### Matching a wanted lattice parameter a within crystals with the antifluorite structure

Question: which of 12 crystals with the antifluorite structure has a lattice parameter a of 6.384 Å, within 0.060 Å? The lattice parameter a is calculated one candidate at a time with PBEsol in ABINIT.

The mean atomic mass is already known for every candidate:

| candidate | mean atomic mass (u) |
|---|---|
| Be2Si | 15 |
| Mg2Pb | 85 |
| Li2Te | 47 |
| In2Pb | 146 |
| Ga2Pt | 112 |
| Li2Se | 31 |
| In2Pd | 112 |
| In2Au | 142 |
| Mg2Zn | 38 |
| Li2O | 10 |
| Li2S | 15 |
| Ga2Au | 112 |

Earlier results for crystals with the antifluorite structure show that those with a higher mean atomic mass mostly have a larger lattice parameter a. This guides the choice of the next candidate.

First candidate: Be2Si, lattice parameter a 5.260 Å. The result is too low. Moving to a higher mean atomic mass, Mg2Pb at 85 u gives 6.840 Å. Too high, so a crystal with a lower mean atomic mass is next: Li2Te (mean atomic mass 47 u). It gives 6.452 Å. A straight line through the last two results puts the target at a mean atomic mass of about 40 u. Nearest remaining: Mg2Zn (38 u), which gives 6.391 Å. The result is close enough to 6.384 Å, and the search ends with this crystal.